This section determines the biaxial strain in the (001) plane that brings the mean nearest-neighbour distance of MnAlO3 (P-1) to 1.875 Å, to within 0.002 Å, using MACE-MPA-0 as implemented in MACE. Calculations are available only at the settings -2.4, -1.2, 0, +1.2 and +2.4 %.

The first run, at 0 %, gives 1.893 Å. At this stage the value was too high. It is known that stretching a crystal usually moves its atoms apart. The search therefore turned to -1.2 %, and the result was 1.884 Å. The last two results, joined by a straight line, point to about -2.4 %. Since the nearest available setting is -2.4 %, the next run is made there. It gives 1.874 Å. The result at -2.4 %, 1.874 Å, agrees with 1.875 Å within the tolerance, and the search stops after three runs.